The question was which pressure gave CoSi (P2_13) a density of 7.18 g/cm³, within 0.02 g/cm³. It was answered with calculations using r2SCAN in VASP. Runs were possible only at the following settings: 0, 4, 8 and 12 GPa.

A first calculation was made at 0 GPa. The result was 6.86 g/cm³. The current value was too low, and pressure raises the density. Accordingly, 8 GPa was chosen as the next setting. Its run gave 7.07 g/cm³. From the last two runs, a linear estimate placed the target near 12.2 GPa. The nearest available setting, 12 GPa, gave 7.17 g/cm³. The tolerance was met at this point, and the search ended.

All runs were recorded in the following table in the sequence in which they were made.

```
pressure (GPa)  density (g/cm³)
0                          6.86
8                          7.07
12                         7.17
```